### Finding the pressure that gives BaTiO3 (R3m) a target lattice parameter c

For BaTiO3 (R3m), we search for the pressure that gives a lattice parameter c of 6.9223 Å within 0.0100 Å, using PBE in the unnamed plane-wave code. The data set contains runs at 0, 3, 6 and 12 GPa only.

Starting at 0 GPa, the calculation gives 7.0696 Å.
The value so far is too high. Since pressure usually shortens the lattice parameters, the search moves to 6 GPa, which gives 6.9243 Å.
The result is close enough to the target, and no further run is needed.